## Crystals of three elements: screening for a target minimum direct gap

Target for this search: a minimum direct gap of 1.72 eV, within 0.09 eV, among 12 crystals of three elements. The candidates are calculated one by one with r2SCAN in VASP. The structures used here are those obtained from a relaxation with PBEsol. The candidates and their known values of the mean atomic mass are listed below.

```
candidate       mean atomic mass (u)
HfTiO4 (Pmmm)                   48.4
ZnHgS2 (P2)                     82.5
BaPbO3 (Imma)                   78.5
ScBO3 (R-3c)                    20.8
CaPbO2 (Pmma)                   69.8
GaAlN2 (R3m)                    31.2
CsPbCl3 (Amm2)                  89.3
AlGaS3 (C2/m)                   38.6
TiGeO4 (Pmmm)                   30.7
ScNbO4 (P2_1)                   33.6
LaTaO4 (P-4m2)                  64.0
TlSbI4 (Cmmm)                  139.0
```

Earlier results for crystals of three elements show that those with a higher mean atomic mass mostly have a smaller minimum direct gap. This trend guides the choice of candidates here.

1. First, ScBO3 was calculated, giving 4.89 eV.
2. The value lies above the target. The next calculation was for ZnHgS2, which has a higher mean atomic mass (82.5 u), and the result was 0.97 eV.
3. The straight line through the two latest results met the target at a mean atomic mass of about 70.7 u, and CaPbO2, at 69.8 u, was the nearest candidate left. It gave 1.74 eV.

This identifies the crystal in question, and no further candidates were examined.